We search 11 films with (010) faces for a surface energy of 2.61 J/m², within 0.09 J/m², running PBEsol in GPAW for one candidate at a time. From earlier calculations, the mean nearest-neighbour distance of each candidate is already known:

```
candidate        crystal structure    film  mean nearest-neighbour distance (Å)
ScAlN2(010)                   C2/m   7.6 Å                               2.0189
ZrHfCo4Si4(010)               C2/m   3.7 Å                               2.3098
Na3AlGeSe(010)                Ima2   6.9 Å                               2.7752
AlGa2As3(010)                 Imm2   6.0 Å                               2.4539
AuPdSn8(010)                  C222  11.6 Å                               2.7670
Ta2NbC3(010)                  Immm   8.9 Å                               2.1249
TaAgW3(010)                     Cm   4.6 Å                               2.6296
Ge2SeS(010)                     Cm   9.6 Å                               2.4472
Mg2SeS(010)                   Pmmn  10.6 Å                               2.5966
InBiS3(010)                 P2_1/m   7.7 Å                               2.5003
Zn2BeSeS2(010)                Imm2  11.1 Å                               2.1809
```

The choice is guided by earlier results for films with (010) faces, where a larger mean nearest-neighbour distance mostly went along with a lower surface energy. For AuPdSn8(010), the first crystal calculated, the surface energy is 0.46 J/m². Because the result is too low, ZrHfCo4Si4(010) is calculated next. Its mean nearest-neighbour distance of 2.3098 Å is smaller, and it yields 2.63 J/m². This is the crystal we were looking for, so the search ends here.